### Search over biaxial strain in the (001) plane for a chosen strain normal to the plane of NbWSi2Ge2 (Cm)

The question is which biaxial strain in the (001) plane brings the strain normal to the plane of NbWSi2Ge2 (Cm) to 1.79 %, within 0.20 %. Each run uses SevenNet-l3i5 in SevenNet 0.13.0. Only the settings -2, -1, +1 and +2 % are available for runs.

Run one: +2 %, with −1.76 %. The value so far is too low. Since a crystal that is stretched in a plane usually gets thinner across it, the next run uses −1 %, which gives 0.94 %.

On a straight line through the last two points, the target lies at about −1.9 %. A run at the nearest setting, −2 %, gives 1.93 %. That meets the target of 1.79 % within tolerance. The search stops here, after three runs.